The question here is at which biaxial strain in the (001) plane the in-plane stress of Ba4Sn5PbO15 (P4/mmm) comes within 0.60 GPa of −3.50 GPa. I answered it with PET-OMAD-S calculations in UPET. Calculations are possible at -2, -1, +1 and +2 % only, and at no other setting.

The first run, at +1 %, gives 2.92 GPa. The current value is too high. From physics, more stretching needs more tensile stress. The next setting is therefore −2 %, and there the value is −6.96 GPa. A straight line through the last two runs reaches the target at about −0.9 %. The nearest setting available is −1 %, which gives −3.29 GPa. This is within the tolerance, so I ended the search here.